For MgZnSn2O6 (R3), we search for the biaxial strain in the (0001) plane that gives a volume per atom of 11.41 Å³ within 0.03 Å³. The runs use PBEsol in VASP 6.6.1. Calculations are available only at -2.4, -1.2, 0, +1.2 and +2.4 %.

A first run at +2.4 % yields 11.72 Å³. The current result is too high. It is known that stretching a crystal usually gives it more volume. The search therefore moves to 0 %, which gives 11.40 Å³. It matches the target of 11.41 Å³ within the tolerance. No further runs are needed. Interpolated, the setting for exactly 11.41 Å³ is about +0.07 %.